Task: among 12 crystals that contain aluminium, find one whose band gap is 2.21 eV, within 0.20 eV. The band gap comes from HSEsol calculations in VASP 6.6.1, done one at a time. The crystal structures were relaxed beforehand with PBEsol.

The mean atomic mass is already known for every candidate:

```
candidate          mean atomic mass (u)
Sc2AlGa3N6 (P31m)                    34
AlIn2N3 (Cmc2_1)                     50
AlSb (I-4m2)                         74
AlSbPN (P3m1)                        48
Sc2AlGa3P6 (P31m)                    43
Al3Ga2In3P8 (Cm)                     51
GaAlAs2 (R3m)                        62
AlN (wurtzite)                       20
ScAl2InO6 (R3)                       31
Al5BN6 (P3m1)                        19
Al6SbAs5 (Cm)                        55
AlIn4Sb2P3 (Cm)                      82
```

For crystals that contain aluminium, earlier results show that the band gap is mostly smaller where the mean atomic mass is higher. This helps in choosing which candidate to try. The search starts with Al6SbAs5, which gives 1.77 eV. That is too low, so the next candidate has a lower mean atomic mass: Al3Ga2In3P8, with 51 u. It gives 2.00 eV. A straight line through the last two results reaches the target at a mean atomic mass near 47 u. Next is AlSbPN, closest at 48 u, which gives 0.00 eV. The value for AlSbPN moved the wrong way. The rule of thumb based on the mean atomic mass is only a guide, and the search continues. Since the value is too low, ScAl2InO6 is chosen next for its lower mean atomic mass, 31 u. It gives 5.10 eV. The last two results, on a straight line, point to a mean atomic mass of about 41 u. Among those left, Sc2AlGa3P6 is closest with 43 u. Its result is 2.19 eV. That matches the target of 2.21 eV, so this is the crystal sought. The search stops here.